The mean nearest-neighbour distance of Ga3SbS4 (I4/mmm) is to be brought to 2.7166 Å, within 0.0050 Å, by choosing the biaxial strain in the (001) plane. Each run is a PBE calculation in SIESTA 5.4.2. The available settings are -4.5, -3, -1.5 and 0 %. Runs cannot be performed anywhere else.

The first run, at -3 %, gives 2.6772 Å. The current result is too low. Given that stretching a crystal usually moves its atoms apart, 0 % is the sensible next choice, and it yields 2.7317 Å. A straight line through the last two runs reaches the target at about -0.8 %. The nearest available setting is -1.5 %, which gives 2.7186 Å. That is close enough to the target, so we stop here.